### Protocol: selecting one of the crystals of space group P-4m2 by its elastic constant C33

Using SIESTA 5.4.2 with LDA, I determine which of 11 crystals of space group P-4m2 has an elastic constant C33 of 74 GPa, to within 9 GPa, by calculating one candidate after another.

For each candidate the mean nearest-neighbour distance is available from earlier calculations and is listed here.

| candidate | mean nearest-neighbour distance (Å) |
|---|---|
| In2AsP | 2.57 |
| Ni2NCl | 1.94 |
| Al2AsP | 2.39 |
| Ga2AsP | 2.38 |
| CdCoO2 | 1.98 |
| Na2MgZnAs2 | 2.72 |
| B2AsP | 1.99 |
| LiAgSnN2 | 2.16 |
| Pd2NCl | 2.10 |
| In3AuP2Te2 | 2.61 |
| GePbC2 | 2.07 |

Guide for the search: among crystals of space group P-4m2, earlier results show that a larger mean nearest-neighbour distance mostly comes with a lower elastic constant C33.

My first calculation is for Ga2AsP. It gives 126 GPa. The last value is too high. I continue with In2AsP, whose mean nearest-neighbour distance of 2.57 Å is larger, and get 91 GPa. A straight line through the last two results puts the target at a mean nearest-neighbour distance of about 2.66 Å. Among the remaining candidates, In3AuP2Te2 comes nearest (2.61 Å). It gives 84 GPa. The value is above the target. I move to Na2MgZnAs2, whose mean nearest-neighbour distance is larger (2.72 Å), and obtain 79 GPa. This crystal is the one I was looking for, so the search ends here.